## Band gap across crystals of space group P2/c: finding a crystal with a set value

Using FLEUR and PBEsol, the band gap of 10 crystals of space group P2/c is calculated candidate by candidate until one reaches 2.834 eV within 0.100 eV. These values were computed on structures relaxed beforehand with r2SCAN. For every candidate, the mean atomic mass is known in advance:

```
candidate  mean atomic mass (u)
MnWO4                     50.46
NaAuTe4                  121.73
ScNbO4                    33.64
TaNbAs4                   95.59
NbGaO4                    37.77
AgAuTe4                  135.87
LuTaO4                    69.99
Hf2N2O                    80.20
Sc3InN4                   38.21
NbInO4                    45.29
```

To guide the choice, we use a trend from earlier results for crystals of space group P2/c: those with a higher mean atomic mass mostly have a smaller band gap. A first calculation on NaAuTe4 returns 0.440 eV. Too low, then. Next is LuTaO4, whose mean atomic mass of 69.99 u is lower, and it yields 4.071 eV. A straight line through the last two results puts the target at a mean atomic mass of about 87.62 u. Of the remaining candidates, Hf2N2O (80.20 u) comes nearest and gives 1.964 eV. Here the search ends without a result. By the rule that guided it and the outcome of the three runs, the wanted mean atomic mass lies between 69.99 u and 80.20 u. Since none of the untried candidates falls in that interval, there is nothing left to compute. The closest value obtained was 1.964 eV, for Hf2N2O.